The band gap of 8 crystals of space group I-42m is to be calculated with PBE+D3(BJ) in the unnamed code, one candidate at a time, until one meets 4.41 eV within 0.10 eV. For each candidate, the volume per atom has already been calculated, and these values are collected in the following table.

```
candidate  volume per atom (Å³)
Zn3CdSe4                  22.23
ZrHf3O8                   11.21
Ge3SnS8                   22.87
GeSn3S8                   24.61
MgBe3O4                    7.94
ZrSn3O8                   11.61
ZrHf2SnO8                 11.37
ZnCd3Se4                  23.44
```

Previous results for crystals of space group I-42m suggest that their band gap mostly falls as the volume per atom rises, being smaller where the volume per atom is larger. This relation guided which candidates were tried. The search starts with Ge3SnS8, for which the band gap is 0.94 eV. With the result too low, the search moves to ZrHf3O8, whose volume per atom of 11.21 Å³ is smaller, and obtains 4.47 eV. Its value matches the target of 4.41 eV within the tolerance, so this crystal is the one the search was looking for.